Which of 9 films that contain vanadium has a surface energy of 0.7 J/m², within 0.1 J/m²? The surface energy is calculated for one candidate at a time with r2SCAN+D3(BJ)-ATM in the unnamed plane-wave code.

The table below lists the mean nearest-neighbour distance of the candidates, as obtained in earlier calculations.

| candidate | crystal structure | film | mean nearest-neighbour distance (Å) |
|---|---|---|---|
| VO2(110) | P4_2/mnm | 9.6 Å | 1.845 |
| NbVO5(010) | Cm | 3.7 Å | 1.737 |
| VB2(10-11) | P6/mmm | 3.9 Å | 1.846 |
| ScVO4(001) | I4_1/a | 7.9 Å | 1.784 |
| V8Au(101) | I4/mmm | 11.6 Å | 2.456 |
| VGe2(11-20) | P6_222 | 6.3 Å | 2.519 |
| V5S4(101) | I4/m | 8.8 Å | 2.304 |
| BiVO4(101) | I4_1/a | 4.7 Å | 1.772 |
| Mg4VO5(001) | I4/m | 4.2 Å | 2.079 |

Earlier results for films that contain vanadium show a tendency for the surface energy to be higher when the mean nearest-neighbour distance is larger. This is used to guide the selection. The first candidate is V5S4(101), with a surface energy of 1.9 J/m². This is too high, so a crystal with a smaller mean nearest-neighbour distance comes next: VB2(10-11), whose mean nearest-neighbour distance is 1.846 Å. It gives 2.8 J/m². The calculation for VB2(10-11) does not follow the rule of thumb, since the result moves away from the target. Other factors besides the mean nearest-neighbour distance matter, so we continue. Since the result is too high, the next candidate should have a smaller mean nearest-neighbour distance. We choose NbVO5(010), with 1.737 Å, and obtain 0.7 J/m². This crystal matches the target of 0.7 J/m² within the tolerance and is the one that was looked for.